Aim: find which of 9 crystals that contain selenium has a density of 7.935 g/cm³, within 0.200 g/cm³. The density is calculated with r2SCAN in VASP, one candidate at a time. Each candidate's mean atomic mass is already available:

| candidate | mean atomic mass (u) |
|---|---|
| Pb2TeSe (R-3m) | 155.2 |
| Zn4SeS3 (P3m1) | 54.6 |
| GeSnSe4 (Imma) | 84.5 |
| Cd5PbSe3S3 (Cm) | 91.9 |
| PbSe (rock salt) | 143.1 |
| NaLiTaNbSe6 (Cm) | 77.8 |
| BiSeCl (Pnma) | 107.8 |
| Mg6Te4SeS (C222) | 63.9 |
| Ga2Ag2SeS3 (P1) | 66.3 |

The choice uses a trend seen before in crystals that contain selenium. Crystals of this kind with a higher mean atomic mass mostly have a higher density.

Mg6Te4SeS is calculated first. The density is 3.508 g/cm³. This is too low. The next choice is PbSe, whose mean atomic mass is higher, at 143.1 u. It gives 8.059 g/cm³. This is the crystal we were looking for. No further candidate is needed.